The thickness of a film with (110) faces is varied until the density of states near the Fermi level of MnRh (CsCl type) equals 0.98 states/eV per atom to within 0.02 states/eV per atom. Each run is a calculation with LDA in Quantum ESPRESSO 7.5. The set of admissible settings is restricted to 4.2, 8.4, 12.5 and 16.7 Å.

A first calculation is carried out at 12.5 Å. It gives 1.07 states/eV per atom. This is too high. Since a single run does not show in which direction to move, a second run is made at 4.2 Å, giving 1.35 states/eV per atom.

The change moved away from the target. The search therefore turns to the opposite side, at 16.7 Å, which gives 0.98 states/eV per atom. This value agrees with the target of 0.98 states/eV per atom within the tolerance, so no further run is required.